We search 13 crystals of space group Cm for a band gap of 0.72 eV, within 0.06 eV, calculating one candidate at a time with SCAN in VASP. Before these calculations, all structures had been relaxed with PBEsol.

The known mean atomic mass of the candidates is as follows.

```
candidate,mean atomic mass (u)
In4BrN3Cl2,65.21
Al2In3SbP4,64.41
TiTa5Si3C3,89.41
Al3AgSn,61.51
CdSiO3,37.70
GaInO3,46.51
VW2Si3Ge3,80.09
MgIn2As,82.22
Ta3Nb2P5,88.35
CaGaTlN2,68.44
AlGa3As2P2,55.99
Hf2Ta3CN4,96.79
Si5Ge3,44.79
```

The choice is guided by earlier results for crystals of space group Cm, in which a higher mean atomic mass mostly coincides with a smaller band gap.

1. We start with Al3AgSn, which gives 0.00 eV.
2. This is too low, so a crystal with a lower mean atomic mass is next: Si5Ge3, with a mean atomic mass of 44.79 u. It gives 0.76 eV.

This crystal satisfies the tolerance and is the one looked for, and the search concludes after two runs.